# Searching gold-doped crystals for a crystal with a target substitution energy

Goal: a substitution energy of 1.636 eV (tolerance 0.300 eV) among 12 gold-doped crystals. Method: PBEsol in the unnamed plane-wave code, one candidate per run.

I start from the distance to the site's neighbours of the candidates, which earlier calculations have already determined. The values are listed below.

\begin{tabular}{lrrr}
\hline
candidate & crystal structure & defect & mean distance to neighbours (Å) \\
\hline
MgCdSiSnO6 & R3 & Au-doped, cell of 40 atoms & 2.31 \\
Ta2O5 & C2/c & Au-doped, cell of 42 atoms & 1.99 \\
CuAgHgSiSe4 & I-4 & Au-doped, cell of 32 atoms & 2.59 \\
Mg2CdSeS2 & Cmc2\_1 & Au-doped, cell of 36 atoms & 2.52 \\
YMgAg & P-62m & Au-doped, cell of 27 atoms & 2.99 \\
ZnSnAs2 & I-42d & Au-doped, cell of 32 atoms & 2.50 \\
NiCu & P4/mmm & Au-doped, cell of 32 atoms & 2.55 \\
Ni9Sn2Sb & P4/mmm & Au-doped, cell of 48 atoms & 2.68 \\
Ag & fcc & Au-doped, cell of 27 atoms & 2.87 \\
Zn2Sn2SbAs3 & C2 & Au-doped, cell of 32 atoms & 2.54 \\
TaPd3 & I4/mmm & Au-doped, cell of 36 atoms & 2.79 \\
MgGeP2 & I-42d & Au-doped, cell of 40 atoms & 2.43 \\
\hline
\end{tabular}

I guide the choice by a trend seen in earlier results for gold-doped crystals: those with a larger distance to the site's neighbours mostly have a lower substitution energy. I began with Au-doped MgCdSiSnO6, whose substitution energy I calculated as 7.879 eV. To bring the value down, I picked Au-doped TaPd3, with a larger distance to the site's neighbours (2.79 Å), and got 0.469 eV. The two latest results, joined by a straight line, point to a distance to the site's neighbours of roughly 2.71 Å. I chose Au-doped Ni9Sn2Sb, whose distance to the site's neighbours of 2.68 Å is closest, and got 0.858 eV. Linear estimate: distance to the site's neighbours of about 2.46 Å. Nearest remaining candidate: Au-doped MgGeP2, 2.43 Å. Result: 1.452 eV. That matches the target of 1.636 eV within the tolerance, so this is the crystal I was after.